### Searching crystals of space group Pm that contain oxygen for a wanted density

We have 12 crystals of space group Pm that contain oxygen. We want one with a density of 6.285 g/cm³, give or take 0.100 g/cm³. Each candidate is calculated separately with PBE in Quantum ESPRESSO.

We do know the mean atomic mass of every candidate. The table lists it:

| candidate | mean atomic mass (u) |
|---|---|
| La2LuScO6 | 59 |
| Zn5Hg3O8 | 66 |
| CaZnCd2O4 | 49 |
| ZrHfSi2O8 | 38 |
| HfWO5 | 63 |
| SrZrTiPbO6 | 53 |
| Zn2CdSnO4 | 53 |
| MgZn2CdO4 | 41 |
| Zn5Ge3O8 | 42 |
| SiGeSn2O8 | 39 |
| W2SiGeO8 | 50 |
| TiSiSn2O8 | 37 |

Earlier results for crystals of space group Pm that contain oxygen show a trend. Those with a higher mean atomic mass mostly have a higher density. We use this to guide the choice. We calculate SiGeSn2O8 first and get 6.040 g/cm³. Too low. We move to MgZn2CdO4, whose mean atomic mass is higher at 41 u. That gives 5.150 g/cm³. The rule of thumb fails for MgZn2CdO4. Its result is further from the target. The mean atomic mass is only part of the picture. We fell short. So we pick SrZrTiPbO6, which has a higher mean atomic mass of 53 u. The result is 6.298 g/cm³. This meets 6.285 g/cm³ within the tolerance. So the search has found its crystal.